Tuning the maximum zone-centre phonon frequency without LO shift of B4SbAs3 (Cm) through the biaxial strain in the (001) plane

We want to find the biaxial strain in the (001) plane at which the maximum zone-centre phonon frequency without LO shift of B4SbAs3 (Cm) reaches 715.78 cm⁻¹, within 2.00 cm⁻¹. To answer this, we run PBEsol calculations in Quantum ESPRESSO. Calculations can be run only at the settings -3, -2, -1 and 0 %.

We start with 0 % and obtain 703.28 cm⁻¹. Since the first run sat at an extreme setting and gave too low a value, only one direction is left to search. The next run used -1 %. It gave 716.20 cm⁻¹. This is within the tolerance, so the search ends here. If we interpolate between the runs, the value 715.78 cm⁻¹ itself lies at about -0.97 %.